Searching crystals of three elements for a given band gap

The question addressed here is which of 13 crystals of three elements reaches a band gap of 3.82 eV, allowing a deviation of 0.30 eV. Candidates were calculated singly with PBEsol+SOC in the unnamed plane-wave code. For every candidate, the mean atomic mass is known beforehand and given below.

| candidate | structure | mean atomic mass (u) |
|---|---|---|
| PbTiO3 | cubic perovskite | 60.6 |
| BaLiF3 | cubic perovskite | 40.3 |
| TlCdF3 | cubic perovskite | 74.8 |
| Na3SbSe4 | I-43m | 63.3 |
| BaFI | P4/nmm | 94.4 |
| LiInTe2 | chalcopyrite | 94.2 |
| LaAlO3 | cubic perovskite | 42.8 |
| CsHgCl3 | cubic perovskite | 88.0 |
| BaBrF | P4/nmm | 78.7 |
| CsSnI3 | cubic perovskite | 126.5 |
| CsCaF3 | cubic perovskite | 46.0 |
| BiClO | P4/nmm | 86.8 |
| CsPbI3 | cubic perovskite | 144.2 |

Among crystals of three elements, a higher mean atomic mass has in earlier results mostly gone together with a smaller band gap, and the search makes use of this.

For CsSnI3, the first candidate, the calculated band gap is 0.22 eV.

To raise the result, a candidate with a lower mean atomic mass is needed. BaBrF, at 78.7 u, gives 4.54 eV.

Linear estimate from the last two results: a mean atomic mass of about 86.7 u. The closest remaining candidate is BiClO, at 86.8 u. It gives 2.32 eV.

No untried candidate has a mean atomic mass in the range from 78.7 u to 86.8 u, which is where the results so far and the guiding rule place the wanted crystal. The search therefore stops here. The nearest value obtained was 4.54 eV, for BaBrF.